We look for the strain along [11-20] under uniaxial stress at which WMo3S8 (P-6m2) has a uniaxial stress of 1.718 GPa. A difference of 0.300 GPa is allowed. The runs use PBE+D3(BJ) in VASP. Only a fixed set of settings can be used. These are -1.5, -0.75, +0.75 and +1.5 %.

Our first calculation is at -1.5 %. It yields -3.505 GPa.

From physics we know that more stretching needs more tensile stress. The current value is too low, so we move to +0.75 %. The result is 1.685 GPa.

That is within the tolerance, so the search stops here.